At which thickness of a film with (110) faces does the minimum direct gap of NaC (I4_1/acd) reach 4.44 eV, within 0.02 eV? Calculations with HSE06@PBE in GPAW 26.7.0 answer this. The crystal structures were relaxed beforehand with PBE. The available settings are 4.8, 7.2, 9.6 and 12 Å, and no others can be run.

A first run at 4.8 Å gives 4.80 eV. An end setting was tried first, and the value it gave lies above the target. The remaining candidates are therefore all on one side. 7.2 Å is next and yields 4.59 eV.

The direction was right, but the step was too short. Going further to 9.6 Å gives 4.57 eV. The target is still ahead in the same direction. The next run is at 12 Å. It gives 4.43 eV. This result is close enough to the target, so no further run is needed.